At which pressure does Si7Ge (Amm2) have a maximum zone-centre phonon frequency without LO shift of 507.3 cm⁻¹, within 2.0 cm⁻¹? Calculations with PBEsol in VASP provide the answer. The calculations can only be run at the following settings: 0, 1.5, 3, 4.5 and 6 GPa.

The search begins at 0 GPa, where the value is 500.0 cm⁻¹.
Since the first run, made at the end of the range, gave a value that was too low, every setting that could raise it lies on the same side. We take 1.5 GPa next and find 508.5 cm⁻¹.
This result is close enough to the target of 507.3 cm⁻¹, and the search stops after two runs.